The aim is to find, among 11 crystals of space group P4/mmm, one with a volume per atom of 24.85 Å³, within 0.60 Å³. Candidates are calculated one at a time with AM05 in Quantum ESPRESSO. For every candidate, the mean atomic mass is known in advance:

```
candidate  mean atomic mass (u)
NbSnPb2O6                    72
InAuO                       109
ZrMoCN                       53
TiTaN2                       64
Pb2TeSe                     155
Li4SO                        13
ZrNbCN                       53
HgPbSeS                     130
CdPbSeS                     108
BaZrAl2O6                    38
HfWO4                        71
```

Among crystals of space group P4/mmm, a higher mean atomic mass has mostly gone with a larger volume per atom in earlier results. The search uses this as a guide.

1. Starting with InAuO, the volume per atom comes out as 17.20 Å³.
2. Since the result is too low, Pb2TeSe is chosen for its higher mean atomic mass (155 u). It gives 31.35 Å³.
3. From a linear estimate through the last two results, the target lies near a mean atomic mass of 134 u. The closest remaining candidate is HgPbSeS, at 130 u, giving 24.47 Å³.

That value lies within the tolerance, and the search among crystals ends here after three runs.